Using ABINIT 10.8.3 with PBE, I searched for the share of Ti replaced by Hf at which the mean nearest-neighbour distance of TiC (rock salt) comes to 2.33 Å, within 0.01 Å. The settings we could run are 0, 25, 50, 75 and 100 %. Nothing in between was computed.

At 50 % the result is 2.25 Å.
The value is below the target, but one run says nothing about the slope. A second run at 25 % gives 2.22 Å.
The result got worse, so the next run is on the other side, at 75 %, with 2.29 Å.
The last step went the right way but not far enough, so next is 100 %, further on. It gives 2.33 Å.
That is within the tolerance, so the search stops here.

Here are all the runs described above, in the order they were made.

| share replaced (%) | mean nearest-neighbour distance (Å) |
|---|---|
| 50 | 2.25 |
| 25 | 2.22 |
| 75 | 2.29 |
| 100 | 2.33 |